GPAW 26.7.0 calculations with PBEsol guide the search. The target is a band gap of 2.41 eV for BiSbI6 (single layer), within 0.01 eV. We vary the share of I replaced by Br. We can run the calculation only at 0, 16.7, 66.7, 83.3 and 100 %.

The search starts at 100 %, with a result of 2.53 eV.

The first run used a setting at one end of the range and gave a value that is too high. Only settings on one side remain. The next run therefore uses 83.3 %, which gives 2.45 eV.

The value moves toward the target but stops short. We push on to 66.7 %. This gives 2.42 eV.

This lies within the tolerance of the target, so the search ends.